Screening crystals of four elements by mean nearest-neighbour distance

Which of these 10 crystals of four elements has a mean nearest-neighbour distance of 2.4414 Å, within 0.0200 Å? We find out by calculating one candidate after another with PBE+D3(BJ) in CP2K 2026.2.

For each candidate we already have the mean atomic mass:

| candidate | structure | mean atomic mass (u) |
|---|---|---|
| Zn4Te2SeS | Pm | 78.5 |
| AlInCdO4 | R3m | 45.5 |
| Cs5KTe2H2 | I4/mmm | 96.1 |
| Ga2In2Bi3As | R3m | 133.9 |
| Sn2INF4 | Pmmm | 56.8 |
| AlGa2InS6 | R3 | 47.4 |
| Ga2In2AsP3 | R3m | 67.1 |
| ZnHgBiI | P3m1 | 150.5 |
| In5Sb2As2P | R3m | 99.8 |
| Ca12Si3GeO4 | Pmm2 | 35.1 |

For crystals of four elements, earlier results point one way: a higher mean atomic mass mostly comes with a larger mean nearest-neighbour distance. The choice of candidate follows this.

Starting with Sn2INF4, we get a mean nearest-neighbour distance of 2.2395 Å. The value falls short. A higher mean atomic mass should help, so Zn4Te2SeS, at 78.5 u. It gives 2.4467 Å. This is the crystal that was sought, with a value matching 2.4414 Å.